Density of HfNiGe (half-Heusler) as a function of biaxial strain in the (001) plane

The target is a density of 10.06 g/cm³ for HfNiGe (half-Heusler), with a tolerance of 0.03 g/cm³. The setting varied is biaxial strain in the (001) plane, and each point is calculated with PBE in GPAW. Calculations are available only at -2, -1, 0, +1 and +2 %.

A first calculation at 0 % returns 10.19 g/cm³.

The search moves to +1 %, because the value is too high and stretching a crystal usually lowers its density. The result there is 10.06 g/cm³.

With the result this close to 10.06 g/cm³, within the tolerance, no further runs are needed. The search took two runs.